This section seeks the share of Cl replaced by Br that brings the effective electron mass of LiCl (rock salt) to 0.465 mₑ within 0.006 mₑ, using a series of PBE calculations in Quantum ESPRESSO. The set of settings at which calculations were possible is limited to 0, 25, 50, 75 and 100 %.

The starting point is 25 %, for which the calculation returns 0.435 mₑ. The value lies below the target. To establish the direction in which to proceed, a second run is made at 75 %, with the result 0.376 mₑ. The last step moved the value away from the target, so the next calculation is made on the other side, at 0 %. It gives 0.469 mₑ. This lies within the tolerance around the target of 0.465 mₑ, and the search ends after three runs.

For reference, the table below lists every run discussed so far, arranged in the order of execution.

| share replaced (%) | electron mass (mₑ) |
|---|---|
| 25 | 0.435 |
| 75 | 0.376 |
| 0 | 0.469 |